Search over isotropic strain for the shortest interatomic distance of CdSe (wurtzite)

The aim is the isotropic strain at which CdSe (wurtzite) has a shortest interatomic distance of 2.552 Å, within 0.004 Å. Runs with LDA in the unnamed plane-wave code are used to find it. The available settings are limited to -3, -2.4, -1.8, -1.2, -0.6 and 0 %.

At 0 %, the first result is 2.600 Å. So far the value was too high. The next setting, -1.2 %, lies on the side indicated by the fact that stretching the lattice lengthens the bonds. Its result was 2.570 Å. By a straight line through the two latest values, the target lies at about -1.92 %. At -1.8 %, the nearest setting, the result is 2.554 Å. This lies within the tolerance of the target, so the search ends.

The following table gives every run described above, in order of execution.

| strain (%) | shortest distance (Å) |
|---|---|
| 0 | 2.600 |
| -1.2 | 2.570 |
| -1.8 | 2.554 |